This search looked for a crystal among 12 crystals that contain oxygen whose minimum direct gap came to 5.72 eV within 0.09 eV, calculating each candidate in turn with PBEsol0 in the unnamed plane-wave code. The crystal structures had been relaxed beforehand with PBEsol. The table below gave the known mean atomic mass of each candidate.

\begin{tabular}{lr}
\hline
candidate & mean atomic mass (u) \\
\hline
In3Ag5O4 (Cm) & 79.0 \\
ScAl2BiO6 (I-42m) & 40.4 \\
TiO2 (P2\_1/c) & 26.6 \\
TiO2 (Pbcn) & 26.6 \\
LiTaO3 (R3c) & 47.2 \\
Mg3ZnO4 (Pm-3m) & 25.3 \\
Sr2ZrTiO6 (Amm2) & 41.0 \\
Li2TaNbO6 (R3) & 38.4 \\
HfTi2Pb3O9 (P4/mmm) & 69.3 \\
Ba2ZrTiO6 (P4/mmm) & 51.0 \\
Ta2O5 (Cmmm) & 63.1 \\
Mg3ZnO4 (P4/mmm) & 25.3 \\
\hline
\end{tabular}

Among crystals that contain oxygen, a higher mean atomic mass had mostly gone with a smaller minimum direct gap in earlier results, and the candidates were chosen accordingly.

The first candidate, Ta2O5, gave a minimum direct gap of 4.87 eV. The value lay below the target. Ba2ZrTiO6, with a lower mean atomic mass of 51.0 u, was calculated next and gave 4.18 eV. Against the rule of thumb, the result for Ba2ZrTiO6 lay further from the target than before. The mean atomic mass thus did not account for everything, and the search proceeded. Since the value was below the target, the search moved to a lower mean atomic mass with Li2TaNbO6, at 38.4 u, which gave 5.76 eV. This crystal was the one sought, and no further candidates were examined.